A shear modulus of 63 GPa, within 2 GPa, is sought among 10 crystals that contain aluminium. For this purpose, the candidates are calculated individually with VASP at the PBEsol level.

Values of formation energy from earlier calculations are given below for all candidates.

```
candidate   structure  formation energy (eV/atom)
Al2NiAgRu        I4mm                       −0.43
Al5Cu          I4/mcm                       −0.03
Al4SbAs3        I-42m                       −0.34
AlIn2F9         P-3m1                       −2.84
NbAl6Mo          Cmmm                       −0.35
ScZnAlSnN4         Pm                       −0.79
Sc3AlN4          Imm2                       −1.74
Ti3AlN2      P6_3/mmc                       −1.52
Al2SbP           Pmm2                       −0.29
AlGa2As2P          Cm                       −0.38
```

Earlier results for crystals that contain aluminium show that those with a higher formation energy mostly have a lower shear modulus. This was used to guide the choice of candidates.

The first candidate is Sc3AlN4, for which a shear modulus of 74 GPa is obtained. Since the value is too high, the search moves to a higher formation energy. For Ti3AlN2, with −1.52 eV/atom, 134 GPa is obtained. The rule of thumb is not followed by Ti3AlN2, whose result moved away from the target. Factors other than the formation energy therefore play a role, and the search is continued. A crystal with a higher formation energy is required because the result lies above the target. Al2SbP, with a formation energy of −0.29 eV/atom, is calculated next and gives 36 GPa. A straight line through the last two results places the target at a formation energy of about −0.63 eV/atom. Of the remaining candidates, ScZnAlSnN4 (−0.79 eV/atom) comes closest and gives 62 GPa. This is within the tolerance of the target, 63 GPa, and this crystal is therefore identified as the one sought. The search ended after four runs.